Calculations with PBEsol in VASP 6.6.1 were made one candidate at a time to find which of 13 sheets that contain iodine had a band gap of 2.63 eV, with a tolerance of 0.10 eV. Earlier calculations had already given the mean nearest-neighbour distance for every candidate. These values are collected below.

<table>
<tr><th>candidate</th><th>mean nearest-neighbour distance (Å)</th></tr>
<tr><td>Rh3IrAs4I4</td><td>2.53</td></tr>
<tr><td>IrAsI</td><td>2.55</td></tr>
<tr><td>CrCoS2I2</td><td>2.39</td></tr>
<tr><td>Zn6P3ICl2</td><td>2.34</td></tr>
<tr><td>Bi2I3BrCl2</td><td>2.86</td></tr>
<tr><td>Pb3ICl5</td><td>2.92</td></tr>
<tr><td>CoI2</td><td>2.61</td></tr>
<tr><td>AsI3</td><td>2.84</td></tr>
<tr><td>SnI2</td><td>3.16</td></tr>
<tr><td>Na2ReI4Br2</td><td>2.70</td></tr>
<tr><td>CdIBr</td><td>2.85</td></tr>
<tr><td>KI</td><td>3.46</td></tr>
<tr><td>NaInI4</td><td>2.94</td></tr>
</table>

In choosing among the candidates, use was made of earlier results for sheets that contain iodine: those with a larger mean nearest-neighbour distance had mostly shown a larger band gap.

1. The search began with Pb3ICl5, which gave 2.84 eV.
2. As the value was above the target, Bi2I3BrCl2 was calculated next, having a smaller mean nearest-neighbour distance, 2.86 Å. It gave 2.69 eV.

With this, the crystal in question had been found, and the search concluded.